The question addressed here was at which biaxial strain in the (11-20) plane the minimum direct gap of Rb5CuSe3 (P-62m) would equal 1.371 eV to within 0.009 eV. It was answered with HSE06 calculations in VASP. These calculations were performed on structures previously relaxed with PBE. The grid of settings comprised 0, +1, +2 and +3 % only.

Starting at +3 %, we obtained 1.253 eV. Since the result from the extreme setting used first was too low, all remaining candidates lay on one side of it. The run with +1 % followed and yielded 1.354 eV.

The value had moved towards the target without reaching it, so the search continued in the same direction at 0 %, giving 1.400 eV. No setting met the tolerance. The target of 1.371 eV lay between the results for 0 % and +1 %, which are neighbouring settings, but neither result was close enough. The closer one was +1 %, with 1.354 eV. Linear interpolation between the two results placed the target at about +0.6 %.